Which of 9 crystals of space group R-3 has a band gap of 1.3 eV, within 0.1 eV? The band gap is calculated with PBEsol+D3(BJ) in SIESTA 5.4.2, one candidate at a time.

For each candidate, the volume per atom is known from earlier calculations:

```json
[
  {"candidate": "AlGaS3", "volume per atom (Å³)": 17.37},
  {"candidate": "ZnSnO3", "volume per atom (Å³)": 11.35},
  {"candidate": "CdGeO3", "volume per atom (Å³)": 11.34},
  {"candidate": "MgGeO3", "volume per atom (Å³)": 9.83},
  {"candidate": "ZnGeO3", "volume per atom (Å³)": 9.85},
  {"candidate": "Al2O3", "volume per atom (Å³)": 8.89},
  {"candidate": "ZnSiO3", "volume per atom (Å³)": 8.87},
  {"candidate": "GaInS3", "volume per atom (Å³)": 19.80},
  {"candidate": "ZnCdC2O6", "volume per atom (Å³)": 10.23}
]
```

Within crystals of space group R-3, earlier results link a larger volume per atom to a smaller band gap in most cases. Candidates are chosen with this in mind.

The first candidate is CdGeO3, with a band gap of 1.5 eV. Above target, so the search moves to ZnSnO3, with a larger volume per atom (11.35 Å³), and obtains 1.3 eV. This crystal meets the target of 1.3 eV, and the search stops here.